Question: at what pressure is the lattice parameter a of AlP (zinc blende) equal to 5.509 Å, within 0.007 Å? Method: GFN1-xTB calculations with tblite. Only the settings 0, 1.5, 3 and 6 GPa are available for runs.

At 0 GPa, the first result is 5.562 Å.

The value is too high. Since pressure usually shortens the lattice parameters, the next setting to try is 1.5 GPa, which gives 5.523 Å.

The step helped but was too short. Continuing to 3 GPa gives 5.489 Å.

Neither 1.5 GPa nor 3 GPa lands within the tolerance, although their results lie on either side of 5.509 Å. Of the two, 1.5 GPa comes closest, with 5.523 Å. Linear interpolation suggests the target would be met at about 2.1 GPa.